For BaSrZr2O6 (Imm2), we look for the pressure that gives a band gap of 4.093 eV, accepting a deviation of 0.010 eV. The runs are done with VASP at the r2SCAN level. The runs can only be carried out at the following settings: 0, 4, 8 and 16 GPa.

Run 1 is made at 0 GPa. Result: 4.014 eV. The first run used a setting at one end of the available range, and its result came out too low. Only settings on one side are left to try, so the next run uses 8 GPa. It gives 4.156 eV. The last two runs, joined by a straight line, point to roughly 4.5 GPa. At 4 GPa, the nearest setting available, the result is 4.089 eV. With this, the target of 4.093 eV is met within the tolerance, and the search stops.